# Selection of a crystal with a chosen effective hole mass from crystals that contain gallium

The goal is a crystal with an effective hole mass of 0.068 mₑ, within 0.009 mₑ, from among 10 crystals that contain gallium. Each candidate is computed separately using PBEsol in the unnamed code. The table lists the minimum direct gap of each candidate, taken from earlier calculations.

| candidate | structure | minimum direct gap (eV) |
|---|---|---|
| Al4GaP5 | R3m | 2.097 |
| MgGaInTe4 | I-4 | 1.210 |
| Ga3In2P5 | R3m | 0.781 |
| AlGa2Sb3 | I-4m2 | 0.379 |
| AlGa4P5 | I-4m2 | 1.441 |
| Ga5AsP4 | R3m | 1.279 |
| Al2GaSb2As | Cm | 0.854 |
| GaInN2 | P-3m1 | 0.753 |
| Ga6SbAsP4 | Cm | 0.735 |
| Al2GaInSb4 | P-4m2 | 0.465 |

The choice is guided by earlier results for crystals that contain gallium. In these, a larger minimum direct gap mostly accompanies a larger effective hole mass. Starting with Al2GaInSb4, the result is 0.086 mₑ. A value above the target calls for a smaller minimum direct gap. The choice is AlGa2Sb3, whose minimum direct gap is 0.379 eV, and its result is 0.067 mₑ. This crystal fulfils the condition. The search ends after two runs.